Question: at which biaxial strain in the (001) plane does the minimum direct gap of La2NCl3 (Ibam) reach 3.376 eV, within 0.007 eV? Calculations with PBEsol in Quantum ESPRESSO answer it. Runs are available only at -0.5, 0, +0.5 and +1 %.

At 0 %, the first run gives 3.285 eV.

This is below the target. To find the direction, a second run is made at +0.5 %. It gives 3.333 eV.

A linear estimate from the last two runs puts the target at about +0.95 %. The next run is at +1 %, the nearest setting. Result: 3.376 eV.

This meets the target of 3.376 eV. No further runs.